At which biaxial strain in the (0001) plane does the maximum zone-centre phonon frequency without LO shift of Tl3Br2Cl (P-6m2) reach 131.2 cm⁻¹, within 0.7 cm⁻¹? Calculations with PBE in SIESTA 5.4.2 answer this. Runs are possible only at -2.4, -1.2, 0, +1.2 and +2.4 %.

The first run, at +2.4 %, gives 126.4 cm⁻¹.

The first run used a setting at one end of the range. Its value was too low. Only settings on one side remain. The next run uses 0 %. It gives 133.9 cm⁻¹.

Joined by a straight line, the last two runs reach the target at about +0.9 %. So the next run is at +1.2 %, the nearest setting available. It gives 131.3 cm⁻¹.

With 131.3 cm⁻¹ at +1.2 %, the target of 131.2 cm⁻¹ is met.